Which of 9 crystals of space group Cmcm has a formation energy of −1.88 eV/atom, within 0.09 eV/atom? We answer this by calculating the formation energy of one candidate after another with PBEsol in CP2K.

The mean atomic mass, known beforehand for all candidates, is given in the table below.

```
candidate  mean atomic mass (u)
BaCuO2                    58.22
Ca3Sn2O7                  39.14
LiSb2                     83.49
CoRu                      80.00
BaGe                     104.98
AgNbO3                    49.75
RbPbI3                   134.67
TaBiO4                    75.65
ZrGe                      81.93
```

The choice of candidates follows a trend from earlier results for crystals of space group Cmcm: a higher mean atomic mass mostly comes with a higher formation energy.

For ZrGe, the first candidate, the formation energy comes out as −0.86 eV/atom. Being above the target, the result calls for a lower mean atomic mass. The next candidate, AgNbO3 at 49.75 u, gives −1.86 eV/atom. It is the crystal that was looked for, and the search ends here.